For AlInSbP (Pmm2), the strain along [100] under uniaxial stress is sought that gives a volume per atom of 28.274 Å³, with a tolerance of 0.010 Å³. All runs use PET-OMat-S in UPET. No setting other than 0, +0.75, +1.5 and +2.25 % can be used in the runs.

Starting at 0 %, the calculation yields 27.987 Å³.

At this stage the result is too low, and stretching a crystal usually gives it more volume. Setting +0.75 % is therefore run next. It gives 28.069 Å³.

Estimate (straight line through the last two runs): about +2.62 %. Next run at +2.25 %, nearest available. Result: 28.272 Å³.

The result agrees with the target of 28.274 Å³ to within the tolerance, so the search is complete after three runs.